Here we search among 10 crystals of space group R-3m that contain chlorine for a crystal with a band gap of 5.4 eV, give or take 0.2 eV. Each candidate is calculated separately with r2SCAN in VASP. We can draw on earlier calculations here, since they give the volume per atom of every candidate. The table that follows summarizes them.

| candidate | volume per atom (Å³) |
|---|---|
| Rb2BrCl | 38.70 |
| K2ICl | 37.37 |
| CsCl | 43.24 |
| Ag2ClF | 17.43 |
| Ag2BrCl | 22.75 |
| Na2ICl | 27.71 |
| Rb2ClF | 28.49 |
| KAgCl2 | 25.44 |
| Rb2ICl | 42.79 |
| CsPbCl3 | 36.17 |

We can let earlier results guide the search. Among crystals of space group R-3m that contain chlorine, those with a larger volume per atom have mostly also shown a larger band gap.

The first candidate is KAgCl2, and the calculation gives a band gap of 3.1 eV. This is too low, so we next try a crystal with a larger volume per atom: K2ICl, whose volume per atom is 37.37 Å³. It gives 4.4 eV. That falls short of the target, so we move to a larger volume per atom and calculate CsCl (43.24 Å³). The result is 5.4 eV. With this result we have found the crystal we were after, and no further calculations are needed. In total, the search for 5.4 eV took three runs.